### Locating a wanted density among crystals that contain silicon

Which of the 11 crystals that contain silicon reaches a density of 9.466 g/cm³, within 0.200 g/cm³, follows from calculations with LDA in SIESTA 5.4.2, run for one candidate at a time.

For every candidate, the mean atomic mass is already known and appears in the table.

| candidate | structure | mean atomic mass (u) |
|---|---|---|
| Ni2PdRuSi4 | Pm | 54.7 |
| CoPdSi2 | P2_1 | 55.4 |
| VSiO4 | I4_1md | 23.8 |
| Si3Sn | Fmm2 | 50.7 |
| ZnSiB2C | Pmn2_1 | 25.4 |
| Si3Ge3N8 | Imm2 | 29.6 |
| CoNiPtSi6 | Imm2 | 53.5 |
| Co3PtSi4 | R3 | 60.5 |
| Ru4SiGe | P4/mmm | 84.2 |
| RuSi | CsCl type | 64.6 |
| W2SiC | R-3m | 101.9 |

The search relies on a trend from earlier results for crystals that contain silicon: where the mean atomic mass is higher, the density is mostly higher as well.

The first candidate is CoPdSi2. Its density is 7.696 g/cm³.

Too low. A candidate with a higher mean atomic mass follows, namely RuSi at 64.6 u, and yields 8.816 g/cm³.

The result falls short of the target. The search moves to a higher mean atomic mass and takes Ru4SiGe (84.2 u), which gives 9.485 g/cm³.

The search ends here, after three runs, with this crystal as the answer.